### Which of the crystals of space group P31m that contain nitrogen reaches a target Debye temperature

Among 8 crystals of space group P31m that contain nitrogen, we look for one with a Debye temperature of 420 K, within 20 K, calculating each candidate separately with PET-OMat-S in UPET 0.3.1.

The volume per atom of each candidate is known from earlier calculations and is listed below.

\begin{tabular}{lr}
\hline
candidate & volume per atom (Å³) \\
\hline
TaNb2Cr3N6 & 12.0 \\
In6AsN5 & 17.8 \\
Ta2WMo3C3N3 & 10.4 \\
B6AsP2N3 & 9.1 \\
Ga6AsN5 & 13.3 \\
Al6AsN5 & 12.2 \\
Ga6PN5 & 13.0 \\
Al5GaN6 & 10.8 \\
\hline
\end{tabular}

For crystals of space group P31m that contain nitrogen, earlier results suggest that the volume per atom and the Debye temperature tend to move in opposite directions. Candidates with a larger volume per atom are therefore expected to have a lower Debye temperature.

First in line is Al5GaN6, with a calculated value of 856 K. The result lies above the target. The next candidate therefore has a larger volume per atom: In6AsN5, at 17.8 Å³, which gives 336 K. This is too low, so a crystal with a smaller volume per atom is tried next: Ga6PN5, whose volume per atom is 13.0 Å³. It gives 574 K. Too high. A larger volume per atom should help, so Ga6AsN5 (13.3 Å³) comes next and yields 529 K. The search ends here without a match. From the results so far and the rule that guided the search, the wanted crystal should have a volume per atom between 13.3 Å³ and 17.8 Å³, but none of the untried candidates falls in that range. The closest result came from In6AsN5, at 336 K.